We sought which of 11 films with (11-20) faces has an ionisation energy of 5.8 eV, within 0.1 eV, calculating the ionisation energy one candidate at a time with PBE+D3(BJ) in GPAW 26.7.0. All calculations were carried out on structures that had been relaxed beforehand using PBE.

The following table collects the band gaps of the candidates, which are known from earlier calculations.

| candidate | crystal structure | film | band gap (eV) |
|---|---|---|---|
| ZnS(11-20) | wurtzite | 3.8 Å | 3.33 |
| SiPb(11-20) | wurtzite | 4.4 Å | 0.50 |
| Ge3Sn(11-20) | R3m | 4.2 Å, H-capped | 1.65 |
| Al5B5P2N8(11-20) | – | 7 Å, P at the surface | 1.71 |
| Li4CdP2(11-20) | R-3m | 10.9 Å | 0.86 |
| Al3As2P(11-20) | P3m1 | 4.0 Å | 2.05 |
| GaAlP2(11-20) | R3m | 7.8 Å | 1.38 |
| CaClF(11-20) | P6_3/mmc | 7.8 Å | 5.26 |
| AlGaAsN(11-20) | P3m1 | 5.4 Å | 0.48 |
| Sr2AgAuBi2(11-20) | P-6m2 | 4.9 Å | 0.64 |
| AlB2AsP2(11-20) | P3m1 | 8.7 Å | 0.52 |

The choice among the candidates is guided by earlier results for films with (11-20) faces, in which a larger band gap mostly came with a higher ionisation energy.

For the first candidate, Ge3Sn(11-20), the calculation gives 4.8 eV.

With the result below the target, we turned to ZnS(11-20), whose band gap of 3.33 eV is larger, and found 6.3 eV.

Being too high, this led us to a candidate with a smaller band gap, namely Al3As2P(11-20) (2.05 eV), for which the calculation gives 5.8 eV.

The search therefore ends with this crystal, which is the one that was sought.